Search over pressure for a chosen lattice parameter c of W2Mo5 (C2/m)

Question: at which pressure does the lattice parameter c of W2Mo5 (C2/m) reach 5.217 Å, within 0.003 Å? Answered with r2SCAN calculations in VASP. Only the settings 0, 2.5, 5 and 7.5 GPa are open for runs.

Run 1 at 0 GPa yields 5.239 Å.
Current value: too high. It is known that pressure usually shortens the lattice parameters. This points to 5 GPa as the next setting, and it gives 5.209 Å.
A straight line through the last two runs reaches the target at about 3.7 GPa. Nearest available setting: 2.5 GPa, giving 5.223 Å.
Neither 2.5 GPa nor 5 GPa gives a result within the tolerance, although the target of 5.217 Å lies between them and no setting lies between the two. The nearer result comes from 2.5 GPa: 5.223 Å. Interpolating linearly gives roughly 3.6 GPa for the setting that would hit the target.